Strain along [11-20] under uniaxial stress required for a target transverse strain in SiTe2 (CdI2 type)

The aim was a transverse strain of -0.8 % for SiTe2 (CdI2 type), with a tolerance of 0.1 %, reached by varying the strain along [11-20] under uniaxial stress. All runs were done in VASP at the r2SCAN+D3(BJ) level. Runs were available for -2, -1, +1 and +2 %, and only for these.

The search began at +1 %, which gave -0.4 %.
The result up to this point was too high, and a crystal that is stretched in one direction usually shrinks across it. The search accordingly moved to +2 %, where the value was -0.8 %.
The search ended here, since the result was within the tolerance.